Target substitution energy across thallium-doped crystals

Which of 11 thallium-doped crystals has a substitution energy of 0.9 eV, within 0.1 eV? The substitution energy is calculated with r2SCAN in the unnamed plane-wave code, one candidate at a time. From earlier calculations, the candidates have the following distances to the site's neighbours:

| candidate | crystal structure | defect | mean distance to neighbours (Å) |
|---|---|---|---|
| BaIn2O4 | P2_1/m | Tl-doped, cell of 28 atoms | 2.298 |
| Zn3AlInO6 | R3m | Tl-doped, cell of 44 atoms | 2.208 |
| MgInAg2F7 | Imma | Tl-doped, cell of 44 atoms | 2.175 |
| Y2CdS4 | spinel | Tl-doped, cell of 28 atoms | 2.701 |
| Cs2LiYCl6 | Fm-3m | Tl-doped, cell of 40 atoms | 3.660 |
| WSi2 | P6_222 | Tl-doped, cell of 27 atoms | 2.731 |
| Zr3AlIn2 | P4/mmm | Tl-doped, cell of 24 atoms | 3.064 |
| Mg2Pt | I4/mcm | Tl-doped, cell of 24 atoms | 2.862 |
| GaCuSe2 | I-42d | Tl-doped, cell of 32 atoms | 2.661 |
| GaInCuAgSe4 | I-4 | Tl-doped, cell of 32 atoms | 2.704 |
| InBiO3 | R3c | Tl-doped, cell of 40 atoms | 2.274 |

In earlier results for thallium-doped crystals, those with a larger distance to the site's neighbours mostly have a lower substitution energy. The choice of candidate follows this trend.

Candidate one is Tl-doped GaCuSe2, at 1.3 eV.

Above the target. Next is Tl-doped Mg2Pt, whose distance to the site's neighbours is larger at 2.862 Å, giving 0.9 eV.

With this result, the crystal sought is found after two runs.